## Zn3HgS4 (P-4m2): finding the biaxial strain in the (001) plane that gives the wanted strain normal to the plane

To find the biaxial strain in the (001) plane at which the strain normal to the plane of Zn3HgS4 (P-4m2) comes to -3.23 % (within 0.30 %), I ran r2SCAN calculations in the unnamed plane-wave code. Settings other than -2.4, -1.2, +1.2 and +2.4 % could not be run, so only those values are covered.

A first run at -2.4 % yields 2.94 %. The value so far is too high. Since a crystal that is stretched in a plane usually gets thinner across it, the next setting to try is +1.2 %, which gave -1.52 %. A straight line through the last two runs reaches the target at about +2.6 %. The nearest available setting is +2.4 %, which gives -3.08 %. That matches -3.23 % within tolerance, so the search is done.